The aim of this search is to find which of 12 crystals that contain niobium has a formation energy of -0.448 eV/atom, within 0.090 eV/atom. The formation energy is calculated with PBE in CP2K 2026.2 for one candidate at a time. Earlier calculations provide the mean nearest-neighbour distance of each candidate, and the table below summarises them.

| candidate | structure | mean nearest-neighbour distance (Å) |
|---|---|---|
| NbW4 | R-3m | 2.757 |
| NbAg3S4 | P-43m | 2.434 |
| NbAlOs2 | Heusler | 2.690 |
| ZrHfNbNiSi4 | Pm | 2.486 |
| TaNbN2 | Pmma | 2.212 |
| TiNbV2N4 | P3m1 | 2.007 |
| HfNb2N3 | C2/m | 2.185 |
| Sr4NbBiO8 | C2/m | 2.203 |
| TaNbRu2 | P4/mmm | 2.724 |
| TiNbC2 | P4/mmm | 2.201 |
| ZrNbO4 | P2_1/m | 2.055 |
| NbAu3Se4 | P-43m | 2.565 |

For crystals that contain niobium, it is known from earlier results that the mean nearest-neighbour distance and the formation energy mostly rise together: those with a larger mean nearest-neighbour distance tend to have a higher formation energy. This served as a guide in choosing.

Starting with NbW4, the calculated formation energy is -0.052 eV/atom.

Since the result lies above the target, the next candidate should have a smaller mean nearest-neighbour distance. This is NbAlOs2, with 2.690 Å, and its calculation gives -0.420 eV/atom.

With this result the search is complete: this crystal is the one that was looked for, and it took two runs to find it.